The search is for a crystal among 10 single layers whose in-plane Young's modulus is 57.0 N/m, within 5.0 N/m. Candidates are calculated one at a time with PBE in CP2K. From earlier calculations, the mean nearest-neighbour distances of the candidates are as follows.

```
candidate  mean nearest-neighbour distance (Å)
Sb2Te2Se                                  3.02
PbBr2                                     3.10
Ge3SnC4                                   1.90
PtSe2                                     2.54
B3P2N                                     1.60
PbIBr                                     3.15
TaAsSe4                                   2.55
CdF2                                      2.29
GaClO                                     2.32
BP                                        1.85
```

Earlier results for single layers show that those with a larger mean nearest-neighbour distance mostly have a lower in-plane Young's modulus. This relation guides the choice among the candidates.

The search starts with PbIBr, which gives 14.1 N/m. This is too low, so a crystal with a smaller mean nearest-neighbour distance comes next: TaAsSe4, with a mean nearest-neighbour distance of 2.55 Å. It gives 45.9 N/m. A straight line through the last two results puts the target at a mean nearest-neighbour distance of about 2.34 Å. Among the crystals left, GaClO comes nearest, with 2.32 Å, and it gives 90.9 N/m. By a linear estimate, a mean nearest-neighbour distance of about 2.49 Å should meet the target. Among the remaining crystals, PtSe2 lies nearest with 2.54 Å. Its result is 69.1 N/m. Across four runs, the search narrowed the mean nearest-neighbour distance of the wanted crystal to the interval from 2.54 Å to 2.55 Å, as the results and the guiding rule require. The candidate list holds no untried crystal in that interval, and the search ends without a result. The closest value obtained was that of TaAsSe4, 45.9 N/m.